A search of crystals of space group Cm that contain selenium for a given band gap

Which of the 11 crystals of space group Cm that contain selenium has a band gap of 0.758 eV? A result within 0.090 eV is accepted, and the band gap is obtained for each candidate separately from SCAN calculations in VASP 6.6.1. The geometries were taken from an earlier relaxation carried out with r2SCAN.

The mean atomic mass of each candidate is already known and is listed below.

\begin{tabular}{lr}
\hline
candidate & mean atomic mass (u) \\
\hline
TiSn3Se4S4 & 71 \\
Zn2SeS & 60 \\
Cd4Te3Se & 114 \\
Sn2Sb2Se5 & 97 \\
Zn2SnTe2Se & 97 \\
Cd3TeSeS & 96 \\
Hg4Te3Se & 158 \\
Mg3SeS2 & 36 \\
Hf5Se3S & 129 \\
Zn5HgSe2S4 & 68 \\
Hg3SeS2 & 124 \\
\hline
\end{tabular}

Among crystals of space group Cm that contain selenium, a higher mean atomic mass has mostly been found to go with a smaller band gap. The choice of candidates is guided accordingly. The first candidate chosen is Mg3SeS2. Its band gap is calculated as 3.658 eV. This is too high, so a crystal with a higher mean atomic mass is taken next: Hg3SeS2, whose mean atomic mass is 124 u. It gives 0.000 eV. From a linear estimate based on the last two results, the target should be met at a mean atomic mass near 106 u. The closest candidate left is Cd4Te3Se, with 114 u, for which 0.741 eV is obtained. The search is concluded here, as this crystal gives the required value.